An elastic constant C11 of 304.06 GPa, within 20.00 GPa, is the target of this search among 12 crystals of space group P3m1. For each candidate, the elastic constant C11 is obtained from a separate PET-MAD-S 1.6 calculation in UPET 0.3.1.

For each candidate, the volume per atom obtained in earlier calculations is shown below.

\begin{tabular}{lr}
\hline
candidate & volume per atom (Å³) \\
\hline
MgHg2Te2Se & 32.8 \\
AlGa5P2N4 & 13.8 \\
TaW2MoN4 & 10.2 \\
Mg3Hg3Te4Se2 & 32.2 \\
AlBP2 & 15.9 \\
Zn3TeSeS & 23.5 \\
Zr3WMo2N6 & 11.2 \\
ZrWMo4N6 & 10.4 \\
ZrSi4C5 & 11.5 \\
TiTa5Al2C4 & 13.1 \\
Al2GaAs3 & 22.9 \\
Cu3SeS2 & 18.1 \\
\hline
\end{tabular}

Candidates are selected using a trend found in earlier results for crystals of space group P3m1: those with a larger volume per atom mostly have a lower elastic constant C11.

The first candidate is Mg3Hg3Te4Se2, for which an elastic constant C11 of 63.04 GPa is obtained. A smaller volume per atom is sought in the next candidate because the last result lies below the target. This leads to Cu3SeS2, with 18.1 Å³, which gives 111.96 GPa. The last result falls short of the target. A candidate with a smaller volume per atom is therefore calculated: TaW2MoN4 (10.2 Å³), which yields 504.19 GPa. A linear estimate from the last two results places the target near a volume per atom of 14.2 Å³. The closest remaining candidate is AlGa5P2N4, at 13.8 Å³, which yields 221.07 GPa. Drawing a straight line through the last two points, the target should sit near a volume per atom of 12.7 Å³. TiTa5Al2C4 is nearest among those left, with 13.1 Å³, and comes out at 292.30 GPa. This is within the tolerance around the target of 304.06 GPa, so this crystal is the one sought. The search is ended after five runs.